To find the biaxial strain in the (010) plane at which Sr2Hf2SiCl5 (Immm) has a density of 5.195 g/cm³ (within 0.007 g/cm³), I ran a series of PBEsol calculations with GPAW. Keep in mind that the available settings are limited to -0.5, 0, +0.5 and +1 %.

A first calculation at 0 % comes out at 5.209 g/cm³. Because stretching a crystal usually lowers its density, a result that is too high points toward +1 %. Running that setting gives 5.140 g/cm³.

With the target bracketed by 0 % and +1 %, a run at +0.5 % between them comes out at 5.175 g/cm³. The search ends without a match. Between 0 % and +0.5 %, two adjacent settings, the result passes through 5.195 g/cm³, but neither falls within the tolerance. The nearer of the two is 0 %, giving 5.209 g/cm³, and a linear estimate places the target near +0.21 %.